# Search over thickness of a film with (11-20) faces for a prescribed mean nearest-neighbour distance in Ta2AlC (R-3m)

Calculations with PBEsol in VASP were used to find the thickness of a film with (11-20) faces that brings the mean nearest-neighbour distance of Ta2AlC (R-3m) to 2.2961 Å within 0.0020 Å. The computed settings are restricted to 4.6, 6.2, 7.7 and 9.2 Å.

A first run was made at 4.6 Å. It gives 2.2617 Å. An end setting was used first and its value is too low. Only one side is left to search, and 6.2 Å comes next, with 2.2829 Å. The value approached the target but did not reach it. The next run, at 7.7 Å, yields 2.2890 Å. The last step went in the right direction but not far enough, so the next run was made further on, at 9.2 Å. It gives 2.2971 Å. This meets the target within the tolerance, so the search terminates.